Strain along [100] under uniaxial stress and the transverse strain of Li2Al2SiGe3O12 (P1)

The goal is the strain along [100] under uniaxial stress at which Li2Al2SiGe3O12 (P1) has a transverse strain of 0.26 %, to within 0.05 %. Runs use PBE in VASP 6.6.1. Settings available for runs: -1.6, -0.8, +0.8 and +1.6 %. Intermediate values are not covered.

The first run, at +0.8 %, gives −0.25 %.

So far the result is too low. It is known that a crystal that is stretched in one direction usually shrinks across it, so −0.8 % is the next setting to try. It gives 0.26 %.

The result lies within the tolerance, and the search ends after two runs.